# Finding the pressure that gave SrSe (rock salt) a set mean nearest-neighbour distance

Calculations with CHGNet 0.3.0+D3(BJ) in the chgnet package were used to find the pressure that brought the mean nearest-neighbour distance of SrSe (rock salt) to 3.03 Å, within 0.01 Å. Settings available for the runs: 0, 1, 2 and 4 GPa. Nothing in between could be run.

The series began at 1 GPa, with a result of 3.09 Å. Since the value was too high and pressure usually brings the atoms closer together, the setting was moved to 4 GPa. That run gave 3.03 Å. The search ended here, since the result was inside the tolerance. Total: two runs.